The question is at which shear strain between [001] and [010] the mean nearest-neighbour distance of SiGeO4 (Cmmm) reaches 1.794 Å. A tolerance of 0.001 Å is allowed. Calculations with PET-OMAD-S in UPET 0.3.1 answer it. The available settings are 0, +1.5, +3 and +4.5 %. No others can be used.

We start at 0 %. The result is 1.808 Å. An extreme setting was tried first. The value there is too high. Only one direction is left open. Setting +1.5 % is run next. It yields 1.803 Å. A straight line through the last two runs reaches the target at about +4.2 %. The nearest available setting is +4.5 %. It gives 1.794 Å. The result is close enough to 1.794 Å. No further run is needed.